## Search for a chosen volume per atom among crystals of space group P3m1 that contain carbon

Which of 9 crystals of space group P3m1 that contain carbon has a volume per atom of 6.895 Å³, within 0.200 Å³? The volume per atom is calculated for one candidate at a time, with r2SCAN in the unnamed plane-wave code.

The mean atomic mass of each candidate is already known. It is listed below.

```
candidate  mean atomic mass (u)
HfTiAsC                    78.3
WC                         97.9
Hf2VCN2                    74.7
Ta2VWC2                   103.5
TaV5CN5                    43.1
HfMoCN                     75.1
SiC7                       14.0
Si3Sn2C3                   44.7
TaVC                       81.3
```

Earlier results for crystals of space group P3m1 that contain carbon show that those with a higher mean atomic mass mostly have a larger volume per atom. This trend guided the choice of candidates. HfMoCN is calculated first. Its volume per atom comes out as 11.157 Å³. The result is too high. The next crystal, Si3Sn2C3, has a lower mean atomic mass of 44.7 u. It yields 17.357 Å³. For Si3Sn2C3, the value went the wrong way. So the mean atomic mass alone does not decide the result. The search goes on. To bring the value down, SiC7 (mean atomic mass 14.0 u, so lower) is tried: 6.811 Å³. This crystal is therefore the one sought.